We want the mean nearest-neighbour distance of TaSi5SnC5 (P3) to be 1.9957 Å, within 0.0008 Å, and vary the strain along [11-20] under uniaxial stress to get there. The calculations use PET-OMat-S in UPET 0.3.1. The calculations are limited to -3, -1.5, 0, +1.5 and +3 %, and no other settings are possible.

Starting at 0 %, the value comes out as 1.9939 Å. So far the result is too low. From physics we know that stretching a crystal usually moves its atoms apart. Following that, the next run is at +1.5 %, which gives 1.9979 Å. Result: no setting found. Between 0 % and +1.5 % there is no further setting to try, and the target 1.9957 Å lies between their results without either being within the tolerance. Closest: 0 %, 1.9939 Å. Estimated crossing by a straight line: about +0.7 %.